Selecting a crystal with a target minimum direct gap from crystals that contain tellurium

The aim is to identify, among 13 crystals that contain tellurium, one with a minimum direct gap of 1.21 eV within 0.10 eV, and to this end the candidates are calculated one at a time with GLLB-SC in GPAW 26.7.0. The calculations start from crystal structures that had already been relaxed with PBE.

Each candidate's mean atomic mass is available beforehand and is given in the following table.

| candidate | mean atomic mass (u) |
|---|---|
| SrCaTeS (R3m) | 71.8 |
| Ba2TeO (P3m1) | 104.6 |
| Cd4HgTe5 (Imm2) | 128.8 |
| Ba6GeTeN2 (P-6m2) | 105.2 |
| ZnTe (P6_3mc) | 96.5 |
| Ge2SnTeSe2 (P3m1) | 91.6 |
| Cd4PTe2Br (Pmm2) | 102.0 |
| MgBeCd2Te4 (Cm) | 96.1 |
| CdSnTeSe (Pmm2) | 109.4 |
| Zn3Hg3TeSe3S2 (P31m) | 102.2 |
| BiSbTe3 (Cc) | 142.7 |
| Li3TaTe4O12 (P1) | 45.2 |
| ZnCdTeSe (P3m1) | 96.1 |

The choice of candidates is guided by earlier results for crystals that contain tellurium, in which the minimum direct gap is mostly smaller where the mean atomic mass is higher.

Starting with MgBeCd2Te4, the calculation gives a minimum direct gap of 2.27 eV. The result is too high, so a candidate with a higher mean atomic mass is needed, and Ba6GeTeN2, at 105.2 u, gives 1.19 eV. With this result, the crystal in question is identified as the one that was sought, after two runs in total.